This entry determines the biaxial strain in the (001) plane at which the density of Ta3VO8 (P2/m) reaches 8.232 g/cm³, within 0.006 g/cm³, using CHGNet 0.3.0 calculations in the chgnet package. The data cover the settings -2, -1, 0, +1 and +2 % and no others.

A first calculation at 0 % returns 8.189 g/cm³. Given that stretching a crystal usually lowers its density, and that the present result is too low, the search continues with -2 %. The value there is 8.283 g/cm³. The last two runs, joined by a straight line, point to roughly -0.9 %. -1 % is the closest setting available and yields 8.228 g/cm³. With that, the result lies within the tolerance, and the search stops after three runs.

The runs described above are listed below in the order in which they were made.

```
strain (%),density (g/cm³)
0,8.189
-2,8.283
-1,8.228
```